Screening crystals that contain copper by Debye temperature

Which of 9 crystals that contain copper has a Debye temperature of 298 K, within 8 K? We calculated the Debye temperature one candidate at a time with PBEsol in Quantum ESPRESSO. The mean nearest-neighbour distance of every candidate is available from earlier calculations and is collected here.

```
candidate           mean nearest-neighbour distance (Å)
Cu2SiO3 (Cmc2_1)                                   1.71
ScInCu2O4 (R-3m)                                   1.90
CuSbS2 (P3m1)                                      2.34
ScInCu2O4 (P-3m1)                                  1.90
CuSbN2 (I-42d)                                     2.04
Cu2HgI4 (I-42m)                                    2.61
ZrZnCu2 (Heusler)                                  2.65
CuAu3 (Cu3Au type)                                 2.81
LaCu5 (P6/mmm)                                     2.57
```

Earlier results for crystals that contain copper show that those with a larger mean nearest-neighbour distance mostly have a lower Debye temperature, which guides the choice among these candidates. Starting with CuAu3, we obtain 196 K. The result is under the target, so the next choice was CuSbS2, with its smaller mean nearest-neighbour distance of 2.34 Å. It gives 300 K. The target, 298 K, is thus matched within the tolerance, and the search ends with this crystal after two runs.